The transverse speed of sound of Co4Ni3Cu5 (Pmm2) was to be brought to 2.131 km/s, within 0.030 km/s, by choice of the share of Ni replaced by Pt. The runs used PET-OMat-S in UPET. No runs were possible between or beyond the listed settings, which were 0, 33.3, 66.7 and 100 %.

The first run, at 0 %, gave 2.749 km/s.
With the first run already at the end of the available settings and its result too high, only one side was left to search. The run at 33.3 % followed and gave 2.460 km/s.
The last two runs, joined by a straight line, met the target near 71 %. The next run used 66.7 %, as near as was available, and gave 2.318 km/s.
Still short of the target after a step in the right direction, the search continued to 100 %. It gave 2.142 km/s.
The result fell within the tolerance, and no further runs were needed.